## A step-by-step search among crystals of three elements for a target minimum direct gap

Our task is to find a crystal. It should have a minimum direct gap of 3.218 eV, within 0.100 eV. The candidates are 14 crystals of three elements, and we calculate them one by one with HSE06 in VASP. Before these calculations, the structures were relaxed. The method used for that step was PBE. Here are the candidates with their mean atomic mass. These values are known in advance.

```
candidate  structure  mean atomic mass (u)
CaTi2O5         Pmmn                 26.98
Si4GeC5        I-4m2                 24.50
Si5GeN8         R-3m                 23.22
Mg3ZnO4         C2/m                 25.29
ScAlSb2          R3m                 78.86
Be2TeS         P-4m2                 44.42
AlGa2As3        P3m1                 65.20
PtSnSe         P2_13                130.92
Li6HgO4     P4_2/nmc                 27.84
LiNbO3           R3m                 29.57
ZnSnO3           R32                 46.42
ZnSiN2        Pna2_1                 30.37
Al4GaP5        I-4m2                 33.25
NaHO          P4/nmm                 13.33
```

For crystals of three elements, a higher mean atomic mass mostly goes with a smaller minimum direct gap. Earlier results show this. It helps us pick the next candidate. First we calculate Be2TeS. The result is 2.421 eV. The value lies below the target. The next candidate should have a lower mean atomic mass. CaTi2O5 has 26.98 u, and it gives 4.700 eV. By a straight line through the last two points, the target lies near 38.32 u in mean atomic mass. Al4GaP5 (33.25 u) is nearest and gives 2.427 eV. This falls short of the target. Next we look for a lower mean atomic mass. We take Li6HgO4, whose mean atomic mass is 27.84 u. It yields 3.286 eV. So this crystal matches the target of 3.218 eV. We can stop the search now.